Calculations with LDA in CP2K 2026.2 are used to find which of 10 crystals of space group Pmm2 that contain oxygen has a band gap of 1.89 eV to within 0.09 eV, treating one candidate at a time.

The volume per atom of each candidate is known from earlier calculations and is listed below.

```
candidate   volume per atom (Å³)
Cr4S3I4O                    22.9
In2BrClO2                   19.7
ZnSn3O4                     16.7
ZrTi2Pb3O9                  12.9
MgCdSnO3                    16.6
ZnCd2SnO4                   15.0
CdGeI2O2                    21.2
CsGaSeO                     24.4
TiSnPb2O6                   12.7
ZrTiPb2O6                   13.2
```

Earlier results show a trend for crystals of space group Pmm2 that contain oxygen: those with a larger volume per atom mostly have a smaller band gap. Candidates are chosen with this in mind.

The first crystal taken up is CdGeI2O2, and its band gap is found to be 0.00 eV. To bring the result up, a candidate with a smaller volume per atom is needed. The next calculation is for ZrTi2Pb3O9, with a volume per atom of 12.9 Å³, and gives 1.93 eV. The target is met by ZrTi2Pb3O9, with 1.93 eV, after two runs.